Target effective hole mass of LiScAg2Cl6 (Fm-3m): scan over pressure

We searched for the pressure that brought the effective hole mass of LiScAg2Cl6 (Fm-3m) to 1.29 mₑ, within 0.01 mₑ, using r2SCAN calculations in VASP. Runs could be carried out only at 0, 1.5, 3, 4.5 and 6 GPa.

The search began with a run at 0 GPa and a result of 1.37 mₑ. The first result, obtained at the end of the available range, was too high. Only one direction was left to search, and 3 GPa was tried next. It gave 1.24 mₑ.

A straight line through the last two runs reached the target at about 1.8 GPa. The nearest available setting was 1.5 GPa, which gave 1.30 mₑ. This was within the tolerance, and the search ended there.